We looked for a crystal among 8 films with (11-20) faces whose ionisation energy is 5.47 eV, within 0.08 eV, calculating one candidate at a time using r2SCAN in the unnamed plane-wave code. The crystal structures were relaxed beforehand with PBE, a different method from the one used for the values here. Below, each candidate is listed with its band gap as found in earlier calculations.

| candidate | crystal structure | film | band gap (eV) |
|---|---|---|---|
| GaInN2(11-20) | R3m | 5.1 Å | 0.788 |
| LiNbO3(11-20) | R3c | 5.2 Å | 3.745 |
| Na6BiSb(11-20) | P-6m2 | 13.6 Å | 0.371 |
| GaInAs2(11-20) | R3m | 6.3 Å | 0.667 |
| NaFeO2(11-20) | R-3m | 9.2 Å | 0.628 |
| CaTiTeO2(11-20) | P3m1 | 3.7 Å | 1.879 |
| Cs4PBr(11-20) | R-3m | 6.2 Å | 0.320 |
| CdPbSeS(11-20) | R3m | 4.2 Å | 2.232 |

The choice is guided by earlier results for films with (11-20) faces. In these, crystals with a larger band gap mostly also have a higher ionisation energy. A first calculation for Cs4PBr(11-20) yields an ionisation energy of 1.65 eV. That is too low, so a crystal with a larger band gap comes next: LiNbO3(11-20), with a band gap of 3.745 eV. It gives 7.08 eV. Since the value is too high, the next candidate should have a smaller band gap. That is CdPbSeS(11-20), at 2.232 eV, and it yields 5.51 eV. So this is the crystal we were after, and no further candidates need checking.